At which share of Nb replaced by W does the density of Nb (bcc) come to 15.1 g/cm³, within 0.5 g/cm³? Calculations with PBE in GPAW 26.7.0 answer this. Only the settings 0, 25, 50, 75 and 100 % can be used for the calculations.

The first run, at 50 %, gives 13.6 g/cm³.
Since the result is too low and the direction is not known from a single run, we try 25 %. This gives 11.0 g/cm³.
Drawing a straight line through the last two results gives about 64 % for the target. The closest setting that can be run is 75 %. It gives 16.2 g/cm³.
Since 50 % and 75 % are adjacent settings and their results enclose 15.1 g/cm³ without meeting the tolerance, no setting satisfies the search. The nearest result, 16.2 g/cm³, belongs to 75 %. Linear interpolation between the two results suggests about 64 % for 15.1 g/cm³.